Which of 14 crystals that contain chlorine has a band gap of 4.3 eV, within 0.2 eV? The band gap is calculated for one candidate at a time, with r2SCAN+D4 in the unnamed code. We already have the mean atomic mass for all candidates:

| candidate | mean atomic mass (u) |
|---|---|
| CaCl2 (P4_2/mnm) | 37 |
| CrCl2 (Pnnm) | 41 |
| NaCl (CsCl type) | 29 |
| KCl (rock salt) | 37 |
| ScCl3 (R-3) | 38 |
| CsPbCl3 (cubic perovskite) | 89 |
| MgCl2 (R-3m) | 32 |
| AlCl3 (C2/m) | 33 |
| CuCl2 (C2/m) | 45 |
| CsCl (CsCl type) | 84 |
| WCl4 (C2/m) | 65 |
| NiCl2 (R-3m) | 43 |
| ZrCl2 (R3m) | 54 |
| WCl6 (R-3) | 57 |

For crystals that contain chlorine, earlier results help. When the mean atomic mass is higher, the band gap is mostly smaller. The choice follows this trend.

The search begins with CaCl2. It gives 5.9 eV.

That is too high. So a crystal with a higher mean atomic mass comes next: ZrCl2, whose mean atomic mass is 54 u. It gives 1.1 eV.

By a straight line through the last two points, the target needs a mean atomic mass near 43 u. NiCl2 is closest, at 43 u, and gives 2.2 eV.

This falls short. A lower mean atomic mass should help, so ScCl3 is tried. Its mean atomic mass is 38 u, its result 4.2 eV.

Close enough. This is the crystal with a result near 4.3 eV, and no more candidates are needed.